Which of 13 crystals that contain tin has a maximum zone-centre phonon frequency without LO shift of 747.13 cm⁻¹, within 10.00 cm⁻¹? The maximum zone-centre phonon frequency without LO shift is calculated for one candidate at a time, with optB88-vdW in CP2K 2026.2. The table lists the candidates with their volume per atom. The values come from earlier calculations.

```
candidate   structure  volume per atom (Å³)
GeSn2Te2Se      P-3m1                30.555
PtSiSnC           R3m                15.908
HfSnSe2S2        P3m1                24.865
SrSnO2           P4mm                17.966
Cu2ZnSnS4       I-42m                20.763
ReSnS4          P-6m2                20.764
NbSnS4          P-6m2                21.257
GeSnO2           P4mm                17.387
PtSnS4          P-3m1                21.238
AuSnAs             C2                26.328
Si2Ge3Sn         Imm2                24.473
Si7Ge4Sn3          Cm                24.561
CdSnS2         P4/mmm                23.463
```

In crystals that contain tin, the volume per atom and the maximum zone-centre phonon frequency without LO shift mostly move in opposite directions, as earlier results show. Those with a larger volume per atom thus tend to have a lower maximum zone-centre phonon frequency without LO shift. This guided the search.

The first candidate is HfSnSe2S2. Its maximum zone-centre phonon frequency without LO shift is 314.01 cm⁻¹. The result is too low. The next crystal, PtSiSnC, has a smaller volume per atom of 15.908 Å³. It yields 753.74 cm⁻¹. PtSiSnC meets the target with 753.74 cm⁻¹. The search took two runs.